## Screening crystals of space group Pmm2 that contain tin by maximum zone-centre phonon frequency without LO shift

Which of 10 crystals of space group Pmm2 that contain tin has a maximum zone-centre phonon frequency without LO shift of 399.9 cm⁻¹, within 20.0 cm⁻¹? We calculate the maximum zone-centre phonon frequency without LO shift for one candidate at a time, using PBE in VASP.

For every candidate, the volume per atom is already known from earlier calculations. Here they are.

| candidate | volume per atom (Å³) |
|---|---|
| Ba2TiSnO6 | 14.1 |
| Sr2TiSnO6 | 13.2 |
| TaSiSnC | 17.1 |
| SnPbTeS | 31.9 |
| HfTiSn2O6 | 14.0 |
| ZrAl2Sn | 20.2 |
| Si3Ge4Sn | 23.7 |
| Ca2TiSnO6 | 13.1 |
| KLaSn2O6 | 13.9 |
| ZrSnPb2O6 | 14.6 |

In earlier results for crystals of space group Pmm2 that contain tin, crystals with a larger volume per atom mostly show a lower maximum zone-centre phonon frequency without LO shift. The choice of candidate follows this trend. The search opens with Ca2TiSnO6, whose maximum zone-centre phonon frequency without LO shift turns out to be 754.7 cm⁻¹. The value is above the target. We therefore choose Si3Ge4Sn, which has a larger volume per atom of 23.7 Å³, and obtain 387.4 cm⁻¹. This crystal meets the target of 399.9 cm⁻¹. The search took two runs.